Target: a formation energy of -2.006 eV/atom, within 0.100 eV/atom, among 10 crystals that contain zirconium. Each candidate is calculated separately with PBE in VASP.

The candidates, with their mean atomic mass, which is known already:

| candidate | structure | mean atomic mass (u) |
|---|---|---|
| Sc8Zr3Fe4 | Fm-3m | 57.11 |
| Zr2TiC3 | Immm | 44.39 |
| ZrGeSn2O8 | Cmm2 | 44.11 |
| Ce2ZrO6 | P-3m1 | 51.94 |
| SrZrGa4Pd4 | P4mm | 88.34 |
| Zr3HfN4 | P-3m1 | 63.52 |
| BaSrZr2S6 | P-6m2 | 59.98 |
| ZrVCo | Amm2 | 67.03 |
| ZrHfSiSnO8 | I-4m2 | 45.38 |
| ZrTaAl4Co6 | Pmm2 | 61.14 |

The choice leans on earlier results for crystals that contain zirconium, where a higher mean atomic mass has mostly meant a higher formation energy.

Starting with ZrVCo, the calculated formation energy is -0.244 eV/atom. Too high. Going to a lower mean atomic mass, I picked Zr2TiC3 (44.39 u), which gives -0.850 eV/atom. The result is above the target, so the next candidate should have a lower mean atomic mass. ZrGeSn2O8 has 44.11 u and comes out at -2.051 eV/atom. So this crystal is the one, and no further candidates need checking.